### Tuning the density of CuAuSn2 (P3m1) by strain along [0001] under uniaxial stress

To establish the strain along [0001] under uniaxial stress at which the density of CuAuSn2 (P3m1) equaled 9.609 g/cm³ to within 0.006 g/cm³, a series of PET-OMat-S calculations was run in UPET 0.3.1. Only the settings -2, -1, 0, +1 and +2 % were available for the calculations.

The search began at +2 %, which gave 9.528 g/cm³. It is known that stretching a crystal usually lowers its density. As the current value was too low, 0 % was tried next and yielded 9.569 g/cm³.

A straight line through the last two runs reached the target at about −2.0 %. The nearest available setting, −2 %, gave 9.644 g/cm³. A linear estimate based on the last two runs gave about −1.1 %, and the next calculation was made at the nearest setting, −1 %. It gave 9.606 g/cm³. This met the target of 9.609 g/cm³ within the tolerance, completing the search after four runs.